This section describes a search for the strain along [1-100] under uniaxial stress at which the calculated volume per atom of Al2InAs2P (P3m1) equals 24.347 Å³ within 0.010 Å³. All runs used PET-OMat-S as implemented in UPET 0.3.1. Runs are available at -2.25, -1.5, -0.75 and 0 % and at no other settings.

The initial setting of 0 % results in 24.434 Å³.

The current value is too high. As stretching a crystal usually gives it more volume, the appropriate next setting is -0.75 %, and this yields 24.346 Å³.

This meets the target within the tolerance, and the search is therefore complete.